### Finding the share of Li replaced by Ga at which BaNaLi4Si2 (Pmm2) reaches a wanted lattice parameter c

Using UPET with PET-MAD-S 1.6, we search for the share of Li replaced by Ga at which the lattice parameter c of BaNaLi4Si2 (Pmm2) equals 6.100 Å, allowing 0.030 Å. Runs can be performed at 0, 6.25, 12.5 and 25 %, but not at any intermediate setting.

We start at 25 %, which gives 6.657 Å.

Starting from an extreme setting, the first result came out too high. This leaves the settings on one side only, and the next run, with 12.5 %, yields 6.271 Å.

Drawing a straight line through the latest two points puts the target near 7.0 %. At 6.25 %, the closest setting, the result is 6.121 Å.

This lies within the tolerance, which completes the search.